Here is our question. Which of 16 crystals of three elements has a band gap of 4.349 eV, within 0.200 eV? We calculate the band gap for one candidate at a time, using HSEsol in VASP. Keep in mind how the structures were prepared. They were relaxed earlier with LDA.

Each candidate has a known mean atomic mass. The following table lists them.

| candidate | mean atomic mass (u) |
|---|---|
| GeSb2Te4 (I-4m2) | 118.1 |
| ScInN2 (P4/mmm) | 46.9 |
| GaAlSb2 (P3m1) | 85.1 |
| K3ICl2 (P-6m2) | 52.5 |
| HfWO4 (I-4m2) | 71.1 |
| Al3Sb2As (I-4m2) | 66.6 |
| Zn3TeS2 (P3m1) | 64.6 |
| ScAlN2 (P4/mmm) | 25.0 |
| LaScO3 (R-3c) | 46.4 |
| Hf3TiO8 (Immm) | 59.3 |
| In2Si2O7 (C2/m) | 36.2 |
| Zr3TiSe8 (Pmm2) | 79.4 |
| GaPO4 (P3_121) | 27.4 |
| LiZnP (half-Heusler) | 34.4 |
| ZnHgSe2 (P-4m2) | 106.0 |
| Zn6TeSe5 (R3) | 76.2 |

For crystals of three elements, a higher mean atomic mass mostly goes with a smaller band gap. Earlier results show this. It helps us pick the next candidate.

First we calculate Al3Sb2As. The result is 1.599 eV.

This falls short of the target. Next we look for a lower mean atomic mass. We take GaPO4, whose mean atomic mass is 27.4 u. It yields 6.758 eV.

A linear estimate from the last two results places the target near a mean atomic mass of 45.7 u. The closest remaining candidate is LaScO3, at 46.4 u, giving 5.794 eV.

This result is too high. So we pick a crystal with a higher mean atomic mass. We choose Zn3TeS2, whose mean atomic mass is 64.6 u. It gives 1.260 eV.

By a straight line through the last two points, the target lies near 52.2 u in mean atomic mass. K3ICl2 (52.5 u) is nearest and gives 4.469 eV.

This is the crystal we were looking for. The search stops here.